Target volume per atom for SnO2 (rutile): a scan over biaxial strain in the (100) plane

The target is a volume per atom of 12.34 Å³ for SnO2 (rutile), with a tolerance of 0.01 Å³. The setting varied is the biaxial strain in the (100) plane. Each run uses r2SCAN in the unnamed plane-wave code. The set of possible settings was limited to 0, +1, +2 and +3 %.

The starting point is +2 %. It gives 12.26 Å³. The result so far is too low. It is known that stretching a crystal usually gives it more volume. The next run therefore uses +3 %. It gives 12.34 Å³. This value meets the target of 12.34 Å³ within the tolerance. The search is complete.